# Tuning In2Cd3SiO8 (Cm) to a wanted mean nearest-neighbour distance by varying the share of Cd replaced by Mg

At what share of Cd replaced by Mg does In2Cd3SiO8 (Cm) reach a mean nearest-neighbour distance of 1.98 Å, to within 0.01 Å? Calculations with SevenNet-0 in SevenNet can settle this. The choice is limited to 0, 33.3, 66.7 and 100 %, so any answer has to be one of those.

At 0 % the result is 2.02 Å.

Too high on the first try, and that try was already at one end of the range. So the remaining candidates all lie on one side, and the next run uses 66.7 %, giving 1.95 Å.

A linear estimate from the last two runs says about 38 %. So the next run is at 33.3 %, the nearest available, giving 1.98 Å.

The result is within the tolerance around the target, which ends the search after three runs.